The mean nearest-neighbour distance of Zn5Te4Se (Cm) as a function of strain along [001] under uniaxial stress, with a search for a target value

Using r2SCAN in VASP, I searched for the strain along [001] under uniaxial stress that gives Zn5Te4Se (Cm) a mean nearest-neighbour distance of 2.5747 Å, within 0.0007 Å. Runs were possible only at 0, +1, +2 and +3 %, so the answer is limited to these settings.

At 0 %, the first result is 2.5726 Å. The value so far is too low. Since stretching a crystal usually moves its atoms apart, I moved to +1 %, which gave 2.5760 Å. None of the available settings gives a result within the tolerance. The target of 2.5747 Å sits between the values for 0 % and +1 %, which are neighbours. Of the two, +1 % is closer, at 2.5760 Å. Drawing a straight line between them, I estimate the target at about +0.6 %.